**TiO2 (P4_2/mnm): setting band gap by strain along [001] under uniaxial stress**

At which strain along [001] under uniaxial stress does TiO2 (P4_2/mnm) reach a band gap of 3.10 eV, within 0.01 eV? Runs with G0W0@PBE in VASP 6.6.1 answer this. Structures were relaxed beforehand with PBEsol. Runs are possible only at -1, 0, +1 and +2 %.

The starting run, at +2 %, yields 3.07 eV. Run one sat at the edge of the available settings and came out too low. With one side left to search, +1 % is next. Result: 3.10 eV. This result is close enough to 3.10 eV, and the search ends.